We look for a crystal among 9 crystals of space group P-42_1m whose elastic constant C12 is 225.9 GPa, to within 7.0 GPa. Each candidate is calculated separately with PET-OMat-S, using UPET 0.3.1. Earlier calculations already give the mean nearest-neighbour distance for every candidate. These values are collected in the following table.

| candidate | mean nearest-neighbour distance (Å) |
|---|---|
| HfVO4 | 1.9691 |
| TiTaO4 | 1.9991 |
| RuWO4 | 1.9832 |
| NbVO4 | 1.9928 |
| NaSi5 | 2.4248 |
| NaGe5 | 2.5718 |
| Ag3Se2 | 2.6616 |
| HfTaO4 | 2.0461 |
| TaVO4 | 1.9835 |

Among crystals of space group P-42_1m, a larger mean nearest-neighbour distance mostly goes with a lower elastic constant C12, as earlier results show. We use this to choose which candidate to calculate.

1. The first calculation, for NaGe5, gives 40.0 GPa.
2. That is too low, so a crystal with a smaller mean nearest-neighbour distance is next: RuWO4, with a mean nearest-neighbour distance of 1.9832 Å. It gives 225.3 GPa.

Hence this crystal is the one we set out to find, and the search ends.